Among 14 crystals that contain bromine, the aim is to find one whose transverse speed of sound equals 2.29 km/s to within 0.04 km/s. Candidates are calculated one after another with PBEsol in VASP.

Each candidate's mean atomic mass is known in advance and appears in the following table.

```
candidate	mean atomic mass (u)
LiBr (rock salt)	43.4
Co2BrN (P-4m2)	52.9
Cs2Cd2I3Br3 (R-3m)	111.1
CuBr (rock salt)	71.7
CuAg3Br4 (P-43m)	88.3
Sn2SbBr (P-6m2)	109.8
K2BrCl (P4/mmm)	48.4
MnInBr3 (R3m)	81.9
RbK3Br4 (Pm-3m)	65.3
Na3LiBr4 (Pm-3m)	49.4
Cs3RbBr4 (Pm-3m)	100.5
Cs3KBr4 (Pm-3m)	94.7
NaLi3Br4 (Pm-3m)	45.4
Ga4As2BrCl (Pm)	68.0
```

For crystals that contain bromine, earlier results indicate that the mean atomic mass and the transverse speed of sound mostly move in opposite directions: a higher mean atomic mass tends to accompany a smaller value of transverse speed of sound. The choice of candidates follows this.

1. For Cs3RbBr4, the first candidate, the calculation gives 1.27 km/s.
2. Too low a value calls for a lower mean atomic mass, so LiBr (43.4 u) follows. It gives 2.29 km/s.

This is the crystal that was looked for, and the search ends.